## Search among crystals that contain gallium for a target estimated Vickers hardness

The aim was to find which of 11 crystals that contain gallium had an estimated Vickers hardness of 4.7 GPa, within 0.2 GPa. The estimated Vickers hardness was calculated for one candidate at a time with PBEsol in the unnamed plane-wave code.

Values of the volume per atom were available from earlier calculations for all candidates. They are collected in the table below.

```
candidate    structure  volume per atom (Å³)
Ga6P5N            P31m                 18.35
GaInN2            P3m1                 13.39
GaIn3As2P2       P-4m2                 25.33
Ga6SbAs5          P3m1                 23.64
Al2Ga4As3P3         P1                 21.44
Al2GaB3P6         P3m1                 15.69
Ga5AsP4             Cm                 20.59
Ga2In5As7          R3m                 26.62
AlGaIn2AsP3         Cm                 23.31
Ga3AlAs4         P-4m2                 22.71
AlGa2AsP2       C222_1                 21.01
```

The choice of the next candidate was guided by earlier results for crystals that contain gallium: in these, a larger volume per atom was mostly found together with a lower estimated Vickers hardness.

The first calculation, for Ga3AlAs4, gave an estimated Vickers hardness of 6.4 GPa.

To bring the value down, a larger volume per atom was needed. Ga2In5As7, with a volume per atom of 26.62 Å³, came next and gave 4.3 GPa.

From the last two results, a straight line pointed to a volume per atom of about 25.88 Å³. The remaining crystal closest to this was GaIn3As2P2, with 25.33 Å³. Its result was 4.8 GPa.

This was the crystal that had been looked for, and the search ended after three runs.